Adjusting pressure to reach a target change in volume per atom for KCrF3 (cubic perovskite)

This search looks for the pressure at which the change in volume per atom of KCrF3 (cubic perovskite) equals -2.22 % within 0.30 %. Each run is a PBEsol calculation in VASP. The available settings are 2, 4, 6 and 8 GPa. I cannot run the calculation at any other value.

Starting at 4 GPa, I get -4.53 %. Too low so far. I need a second point to see the direction, and the run at 8 GPa gives -8.13 %. A linear estimate from the last two runs puts the target near 1.4 GPa, so I run at 2 GPa, the closest setting available. It gives -2.41 %. With -2.41 % at 2 GPa, the target of -2.22 % is reached within tolerance after three runs.